Among 9 crystals of four elements, one with a minimum direct gap of 1.029 eV, within 0.070 eV, is sought. Each candidate gets its own PBEsol calculation in GPAW. These calculations use structures previously relaxed with r2SCAN.

The mean atomic mass is already known for every candidate and is listed below.

```
candidate           mean atomic mass (u)
ScTaPb2O6 (Pmm2)                    73.6
B3SbAsP (P3m1)                      43.3
ZrSiGe2O6 (Amm2)                    36.1
ZnCd2SeS2 (Imm2)                    72.2
Al2GaAsP2 (Imm2)                    43.4
Ba2TaAlO6 (P4/mmm)                  57.9
ZrHfTi2O8 (Imm2)                    41.1
GaCuSeS (P-4)                       61.1
ZnBeHgTe3 (Cm)                     109.6
```

Among crystals of four elements, a higher mean atomic mass has mostly gone with a smaller minimum direct gap in earlier results, so that guides which candidate to try. B3SbAsP is calculated first and gives 1.533 eV. The value lies above the target. A higher mean atomic mass is called for, and Ba2TaAlO6, at 57.9 u, gives 1.282 eV. A straight line through the last two results puts the target at a mean atomic mass of about 72.6 u. Of those left, ZnCd2SeS2 comes nearest (72.2 u) and gives 0.992 eV. That matches the target of 1.029 eV within the tolerance. Search done after three runs.